The volume per atom of ScZr3N (Cmcm) as a function of share of Zr replaced by Hf: locating a target value

Using PET-OMat-S in UPET, we search for the share of Zr replaced by Hf at which the volume per atom of ScZr3N (Cmcm) equals 18.51 Å³, give or take 0.04 Å³. Since calculations could be done at 0, 33.3, 66.7, 83.3 and 100 % only, the question must be answered among these values.

Starting at 83.3 %, we find 18.64 Å³. We are above the target, but one result is not enough to fix the direction. A run at 33.3 % gives 19.03 Å³. Drawing a straight line through the last two results, we expect the target near 100 %. We therefore run at 100 %, the closest available setting, and obtain 18.53 Å³. This lies within the tolerance, so 18.51 Å³ counts as reached after three runs in total.